At what pressure does GaB5Sb3N3 (C2) have a density of 4.275 g/cm³, within 0.040 g/cm³? Calculations with PBE+D3(BJ) in VASP answer this. Of all possible settings, only 0, 1.5, 3 and 6 GPa are covered by calculations.

The first run, at 0 GPa, gives 4.029 g/cm³.

At this point the value is too low. From physics, pressure raises the density, so 1.5 GPa comes next, with a result of 4.256 g/cm³. That result meets the target of 4.275 g/cm³ within the tolerance, so no further runs are needed.